Setting the strain normal to the plane of CuSn (NiAs type) by biaxial strain in the (0001) plane

Which biaxial strain in the (0001) plane gives CuSn (NiAs type) a strain normal to the plane of 0.80 %? A deviation of up to 0.10 % is accepted. The strain normal to the plane is calculated with PBEsol in the unnamed code. Runs are possible only at -2.4, -1.2, +1.2 and +2.4 %.

The first setting tried is +1.2 %. It yields -0.63 %. So far the result is too low. We know that a crystal that is stretched in a plane usually gets thinner across it. That points to -1.2 %, which gives 0.75 %. The target is 0.80 %, and this result lies within the tolerance. We stop here.